Control of minimum direct gap in Pb2SeS (P4/mmm) by biaxial strain in the (001) plane

This section searches for the biaxial strain in the (001) plane that gives Pb2SeS (P4/mmm) a minimum direct gap of 0.27 eV, with a tolerance of 0.02 eV. All runs use PBE, as implemented in Elk 10.4.9. Calculations are available only at -2.4, -1.2, 0, +1.2 and +2.4 %.

A first calculation at 0 % gives 0.36 eV.

This exceeds the target. A second run at +1.2 % is needed to find the direction, and it gives 0.44 eV.

Drawing a straight line through the last two results gives about −1.3 % for the target. We use −1.2 %, the nearest available setting, and obtain 0.27 eV.

This meets the target of 0.27 eV within the tolerance, and no further runs are needed.